The aim here is to find at which strain along [110] under uniaxial stress the band gap of PbTiO3 (P4mm) comes to 3.13 eV, within 0.01 eV. I answer this with G0W0@LDA calculations in ABINIT 10.8.3. All calculations start from structures that I relaxed previously with PBEsol. Calculations can be carried out only at the following settings: -1.6, -0.8, 0, +0.8 and +1.6 %.

I started the search at 0 %, which gave 3.19 eV. The result is too high, but one point cannot show the direction of change, so I added a run at -0.8 %. This gave 3.22 eV. From a linear estimate through the last two points, the target should lie at roughly +1.60 %. I chose +1.6 % as the nearest available setting, which gave 3.13 eV. With this value inside the tolerance, I stopped the search after three runs in total.